Among 10 crystals of space group Cmmm, the aim is one with a Debye temperature of 535.85 K, give or take 7.00 K. The Debye temperature is calculated with SevenNet-0+D3(BJ) in SevenNet 0.13.0 for one candidate after another. The mean atomic mass of every candidate is already known and is listed below.

| candidate | mean atomic mass (u) |
|---|---|
| Sr2I2O | 89 |
| KTaO3 | 54 |
| HfGeO4 | 53 |
| La2YTaO7 | 60 |
| SrZr2PbO6 | 57 |
| SrCaZr2O6 | 41 |
| ZrGeO4 | 38 |
| La2LuTaO7 | 68 |
| YScInN3 | 48 |
| BaSrHf2O6 | 68 |

For crystals of space group Cmmm, earlier calculations suggest that the Debye temperature is mostly lower when the mean atomic mass is higher. The choice of candidates follows that trend.

1. The first candidate is ZrGeO4, and its Debye temperature comes out as 620.84 K.
2. Since the value is above the target, YScInN3 follows, its mean atomic mass of 48 u being higher. It returns 539.53 K.

This is the crystal the search was looking for, found after two runs.